## Finding the biaxial strain in the (001) plane that gives Hf2Au (I4/mmm) the wanted Fermi velocity

The aim here is to find the biaxial strain in the (001) plane at which Hf2Au (I4/mmm) has a Fermi velocity of 4.4 ×10⁵ m/s, within 0.1 ×10⁵ m/s. The calculations use r2SCAN in the unnamed code. Runs exist for 0, +0.8, +1.6 and +2.4 % and for no other settings.

The first run, at 0 %, gives 5.6 ×10⁵ m/s. An extreme setting was tried first. The value there is too high. Only one direction is left open. Setting +1.6 % is run next. It yields 4.8 ×10⁵ m/s. The last two points, joined by a straight line, hit the target at about +2.40 %. At +2.4 %, the nearest setting on offer, the result is 4.5 ×10⁵ m/s. It is within the tolerance, so the search is done after three runs.